We want to find the pressure at which IrSn2 (fluorite) has a maximum zone-centre phonon frequency without LO shift of 161.31 cm⁻¹, give or take 0.50 cm⁻¹. To find it, we run PBEsol in GPAW. The set of possible runs is limited to 0, 1, 2 and 4 GPa.

Starting at 0 GPa, the result is 152.30 cm⁻¹. So the opening run was at the edge of the range, and it gave too low a value. There is no room to go further out, which means every remaining candidate is on one side. We take 2 GPa next and get 157.09 cm⁻¹. A linear estimate from the last two points puts the target near 3.8 GPa. So we go to 4 GPa, the closest available setting, and get 161.62 cm⁻¹. That is within the tolerance, so the search ends here, after three runs.